Target minimum direct gap within a set of crystals that contain gallium

We look for a crystal among 14 crystals that contain gallium with a minimum direct gap of 0.975 eV, to within 0.050 eV. Each run covers one candidate, with r2SCAN in VASP. The crystal structures were relaxed beforehand with PBE+D3(BJ).

For guidance, the table gives the mean atomic mass of every candidate, already known.

| candidate | mean atomic mass (u) |
|---|---|
| Ga2TeSe (P-6m2) | 86.5 |
| GaSe (P6_3/mmc) | 74.3 |
| AlGaIn4Se3S3 (Cm) | 74.1 |
| Ga2S3 (P-3m1) | 47.1 |
| GaInTeSe (R3m) | 97.8 |
| Ga2BiSbTe6 (Pm) | 123.6 |
| GaS (P6_3/mmc) | 50.9 |
| Ga2SeS (R3m) | 62.6 |
| Ga4TeSe2S (R3m) | 74.6 |
| GaIn3Se2S2 (P3m1) | 79.5 |
| Ga4PN3 (Pmm2) | 44.0 |
| Ga4TeSeS2 (R3m) | 68.7 |
| Ga4Se3S (R3m) | 68.5 |
| Ga3InTe4 (P3m1) | 104.3 |

Earlier results for crystals that contain gallium show that those with a higher mean atomic mass mostly have a smaller minimum direct gap. This guides the choice.

Starting with Ga2BiSbTe6, we obtain a minimum direct gap of 0.389 eV.

Since the value is too low, we pick GaInTeSe, whose mean atomic mass is lower at 97.8 u. The result is 0.761 eV.

Too low. We move to a lower mean atomic mass and take Ga2TeSe (86.5 u), which gives 0.535 eV.

Contrary to the rule of thumb, Ga2TeSe moved the result away from the target. Mean atomic mass alone does not decide it, and we go on. Since the value is too low, we pick Ga4TeSeS2, whose mean atomic mass is lower at 68.7 u. The result is 0.740 eV.

Linear estimate from the last two results: mean atomic mass about 48.3 u. Nearest remaining: Ga2S3, with 47.1 u, giving 0.975 eV.

With the target, 0.975 eV, met, this is the crystal sought. The search ends after five runs.